This part of the data set records a search for the strain along [0001] under uniaxial stress that brings the density of W3MoS8 (P-6m2) to 7.688 g/cm³, to within 0.010 g/cm³, using calculations with PET-OMAD-S+D3(BJ) in UPET. The settings available for runs are -1.2, 0, +1.2 and +2.4 %, and each run uses exactly one of them.

A first calculation at 0 % returns 7.600 g/cm³.

The value so far was too low, and since stretching a crystal usually lowers its density, the search moved to -1.2 %, which gave 7.683 g/cm³. This is within the tolerance of the target, so the search ended here after two runs.